# Searching crystals that contain aluminium for a target band gap

Using PBEsol in ABINIT 10.8.3, the band gap is calculated candidate by candidate until one of the 11 crystals that contain aluminium comes within 0.10 eV of 1.97 eV.

From earlier calculations, the candidates have the following values of the formation energy.

| candidate | structure | formation energy (eV/atom) |
|---|---|---|
| NaLi3Al4O8 | C2 | -2.70 |
| AlGaCu2O4 | P-3m1 | -1.74 |
| Al3AsPN | Imm2 | -0.58 |
| AlNiBN | P4/nmm | -0.42 |
| Al2Ga4P3N3 | Cm | -0.47 |
| ScAlP2 | P3m1 | -0.69 |
| AlIn3As2P2 | R3m | -0.26 |
| Al2InB3N6 | P31m | -0.69 |
| Al2GaBN4 | P3m1 | -1.00 |
| AlIn2AsP2 | Imm2 | -0.30 |
| GaAlSb2 | Cm | -0.12 |

Guided by earlier results for crystals that contain aluminium, the search assumes that a higher formation energy mostly means a smaller band gap. The first candidate is AlNiBN, and its band gap comes out as 0.00 eV. Too low. The search turns to AlGaCu2O4, whose formation energy of -1.74 eV/atom is lower, and finds 1.37 eV. That is too low, so a crystal with a lower formation energy comes next: NaLi3Al4O8, with -2.70 eV/atom. It gives 4.32 eV. Search result: no match. Based on the results so far and the rule that guided the search, the wanted crystal should have a formation energy between -2.70 eV/atom and -1.74 eV/atom, but none of the untried candidates falls in that range. The closest value came from AlGaCu2O4, at 1.37 eV.